Which of these 10 crystals of space group I4mm that contain copper has an elastic constant C33 of 92.87 GPa, within 6.00 GPa? To answer that, the candidates were calculated one at a time with PBEsol in the unnamed plane-wave code.

We already have the formation energy of each candidate from previous calculations. They are:

```
candidate	formation energy (eV/atom)
BaGa3Cu	-0.382
InNiCu	-0.014
ZrTaCu	0.032
AlCoCu	-0.216
TiAlCu	-0.303
BaAl3Cu	-0.229
KNa2CuO2	-1.111
NiCuSn	-0.054
BaCuSn3	-0.458
AlNiCu	-0.354
```

Among crystals of space group I4mm that contain copper, a higher formation energy has mostly gone with a higher elastic constant C33 in earlier results. I used that to guide the choice. The search begins with InNiCu. Its elastic constant C33 is 175.61 GPa. That is too high, so the next candidate should have a lower formation energy: BaGa3Cu, with a formation energy of −0.382 eV/atom. It gives 89.99 GPa. That is close enough to 92.87 GPa, so the search stops with this crystal.